The task is to find, among 12 crystals that contain antimony, one whose formation energy is -0.4495 eV/atom to within 0.0500 eV/atom. Each candidate is calculated in turn with mBEEF in VASP 6.6.1.

Before starting, it helps to look at what is already known. The volume per atom of each candidate has been calculated before and is given below.

```
candidate,volume per atom (Å³)
MgZnSi2Sb2As2 (C2),25.490
Al2GaSbP2 (Imm2),23.052
GeSb2Te2Se2 (R-3m),26.026
CdSiSb2 (I-42d),30.009
CdSiSbAs (I2_12_12_1),26.913
NaLi2Sb (Heusler),18.824
ZnGeSb2 (I-42d),28.519
Al2In4Sb5P (P3m1),31.472
ZnAlSbS (R3m),24.860
InSbF6 (R-3),16.972
ScPdSb (half-Heusler),21.009
ZnGeSbP (I2_12_12_1),24.026
```

Earlier results for crystals that contain antimony show that those with a larger volume per atom mostly have a higher formation energy. We use this to guide the choice. Our first calculation is for ZnGeSbP, with a result of -0.0692 eV/atom. Too high. We therefore choose ScPdSb, with a smaller volume per atom of 21.009 Å³, and obtain -1.2235 eV/atom. Drawing a straight line through the two latest results, we expect the target at a volume per atom of about 23.032 Å³. We take Al2GaSbP2, at 23.052 Å³, and obtain -0.4767 eV/atom. So Al2GaSbP2 is the crystal we were looking for, with -0.4767 eV/atom, found in three runs.